There are 9 candidates, all crystals of four elements. The goal is a volume per atom of 11.7 Å³, with a tolerance of 0.4 Å³. Calculations use PBEsol in GPAW, one crystal at a time.

Below, each candidate appears with its known mean atomic mass.

```
candidate    structure  mean atomic mass (u)
LuYPCl             R3m                  82.6
KSc2CuO4          C2/m                  32.1
Hf4Si4TeS3        I4mm                  87.5
TiTa2VSi4         Pmm2                  71.6
Fe2BiPO6           R3m                  44.8
Li2Mg2BiAs       P-4m2                  57.7
ZnHgSnS4           I-4                  73.3
NiCu2Ag3Sn2        R3m                  93.4
ZrHf2TiO8         P2/m                  52.0
```

Earlier results cover crystals of four elements. In these, the volume per atom is mostly larger where the mean atomic mass is higher. The search uses this as a guide.

Candidate one is LuYPCl. Result: 21.2 Å³.

The result is too high. Next is Fe2BiPO6, with a lower mean atomic mass (44.8 u). It gives 12.1 Å³.

Fe2BiPO6 meets the target with 12.1 Å³. The search took two runs.